This search targets a band gap of 1.58 eV, within 0.20 eV, among 12 crystals that contain magnesium. Each candidate is calculated separately with LDA in Quantum ESPRESSO 7.5.

The table lists the mean nearest-neighbour distance for every candidate, taken from previous calculations.

```
candidate,structure,mean nearest-neighbour distance (Å)
MgHfO3,R3c,2.0186
Sr3MgO4,Pm-3m,2.4623
LiMgSb,half-Heusler,2.6946
MgSe,R3m,2.5422
Mg2TeSe,I-42d,2.6034
MgIBr,P3m1,2.7367
MgCN2,R-3m,1.4586
Mg3TeC,Pm-3m,2.3881
MgZn2O3,C2/m,2.0906
MgAu,CsCl type,2.7856
Mg4SeO3,Pm-3m,2.2969
MgCO3,R-3c,1.4398
```

Guided by earlier results for crystals that contain magnesium, in which the band gap is mostly smaller where the mean nearest-neighbour distance is larger, the search proceeds accordingly. Starting with MgCO3, we obtain a band gap of 5.02 eV. Too high: the next candidate needs a larger mean nearest-neighbour distance. Mg3TeC, at 2.3881 Å, yields 0.66 eV. Linear estimation gives a mean nearest-neighbour distance of about 2.1880 Å for the target. Among the candidates left, MgZn2O3 lies nearest at 2.0906 Å, and its result is 1.62 eV. This crystal meets the target of 1.58 eV within the tolerance, so the search stops here.